At which shear strain between [001] and [100] would the band gap of AlBN2 (P-4m2) come to 4.026 eV, within 0.003 eV? We answered this with G0W0@PBE runs in VASP. Structural relaxation had been done separately, with r2SCAN. Runs were possible only at 0, +1.5, +3 and +4.5 %.

We started at 0 %, which gave 4.034 eV.

Because the first run, at an extreme setting, already gave a value that was too high, the search could only move in one direction. +1.5 % came next and gave 4.026 eV.

The value was within the tolerance, which ended the search.